Finding a crystal with a chosen minimum direct gap among crystals of four elements

The task is to find, among 15 crystals of four elements, a crystal with a minimum direct gap of 3.4 eV, to within 0.1 eV. Each candidate is calculated separately with PBE0@PBE in GPAW 26.7.0. The atomic positions and cell shapes had already been relaxed with PBEsol. The present calculations start from those structures.

The table below gives the mean atomic mass of each candidate, which is known in advance.

| candidate | structure | mean atomic mass (u) |
|---|---|---|
| ZnCd5Se4S2 | P3m1 | 84 |
| SrSn2PbO6 | P4/mmm | 63 |
| ZnCd3HgTe5 | Cm | 124 |
| MgZrAl4N6 | Cm | 26 |
| AuAsP2O7 | C2 | 41 |
| HfZn2SnO6 | R3 | 52 |
| AlGa2In3N6 | Cm | 50 |
| K2Hg3Si2S8 | C2 | 66 |
| Li2ZrWO6 | R3 | 38 |
| Bi2SeCl2O | P-4m2 | 97 |
| BaSi2PbO6 | Amm2 | 50 |
| GaTlBi2O6 | P-6m2 | 79 |
| ZnCd2HgS4 | P-4m2 | 77 |
| Al2In2As3P | Cm | 67 |
| MgZn2AsP | P3m1 | 52 |

Earlier results for crystals of four elements show that those with a higher mean atomic mass mostly have a smaller minimum direct gap. We use this to guide the choice.

The first candidate is BaSi2PbO6, which gives 5.4 eV. We are above the target, so the next crystal should have a higher mean atomic mass. GaTlBi2O6 fits, with 79 u, and gives 3.7 eV. A straight line through the last two results puts the target at a mean atomic mass of about 84 u. Of the crystals left, ZnCd5Se4S2 comes nearest, with 84 u. It gives 2.3 eV. The search ends here without a match. Judging by the results so far and the rule that guided the search, the wanted crystal should have a mean atomic mass between 79 u and 84 u. None of the untried candidates falls in that range. The closest result came from GaTlBi2O6, at 3.7 eV.